## Biaxial strain in the (100) plane required for a chosen minimum direct gap in BaTiO3 (P4mm)

We looked for the biaxial strain in the (100) plane that brings the minimum direct gap of BaTiO3 (P4mm) to 3.69 eV (tolerance 0.02 eV), calculating with B3LYP in VASP 6.6.1. Relaxation of the structures had been done with PBEsol ahead of these runs. The settings open to us are limited to -3, -1.5, 0, +1.5 and +3 %.

The run at 0 % comes out at 3.91 eV.

The value lies above the target, so a second point at +3 % was calculated to fix the direction. It gives 4.01 eV.

The result moved away from the target, so the next run is at -1.5 %, in the opposite direction, giving 3.80 eV.

Linearly, the target should lie near -3.9 %. The closest setting available is -3 %, and it gives 3.70 eV.

Close enough to 3.69 eV, so the search is complete.